Finding the pressure that gives PbS (rock salt) a chosen minimum direct gap

At what pressure does the minimum direct gap of PbS (rock salt) come to 0.411 eV, within 0.010 eV? I answered this with PBE calculations in FLEUR MaX-R8.1. The crystal structures had already been relaxed with r2SCAN before these calculations were done. In practice, runs were possible at the following settings and no others: 0, 1, 2 and 3 GPa.

The first run, at 0 GPa, gives 0.438 eV.

The first run used the setting at one end of the available range, and the value it gave was too high. This meant that only the settings on one side of it were left to try, so the next run used 1 GPa, which gave 0.379 eV.

The search found no setting within the tolerance. The results for 0 GPa and 1 GPa, which are neighbours, lie on either side of the target of 0.411 eV. Of these, 0 GPa is closer, with 0.438 eV. By linear interpolation, the target would be reached at about 0.5 GPa.